Task: find the shear strain between [010] and [100] at which the minimum direct gap of NaScSe2O6 (Pnma) reached 4.922 eV, within 0.006 eV. Calculations were run with mBJ in VASP. Structures used here came from an earlier relaxation with r2SCAN. Only the settings 0, +2.25, +4.5 and +6.75 % were available for runs.

Started at +4.5 %. Result: 4.962 eV.
Since the value was too high and one run gave no direction, the next run was placed at +6.75 %. Result: 4.920 eV.
The result lay within the tolerance, so the search stopped there.
By interpolation between the runs, the setting for exactly 4.922 eV was about +6.64 %.